## Pressure as a control on the density of Li2Te (antifluorite)

Calculations with WC in SIESTA are used to determine the pressure at which Li2Te (antifluorite) has a density of 3.92 g/cm³, to within 0.03 g/cm³. It should be kept in mind that the calculations were restricted to 0, 1.5, 3 and 4.5 GPa.

We begin at 0 GPa, where the calculation yields 3.40 g/cm³. The current value is too low, and the physics offers a clear guide here: pressure raises the density. Following this, the search turns to 1.5 GPa, where the value is 3.59 g/cm³. A linear estimate from the last two results places the target near 4.1 GPa. We therefore run at 4.5 GPa, the closest available setting, and obtain 3.90 g/cm³. This meets the target of 3.92 g/cm³ within the tolerance, which concludes the search after three runs.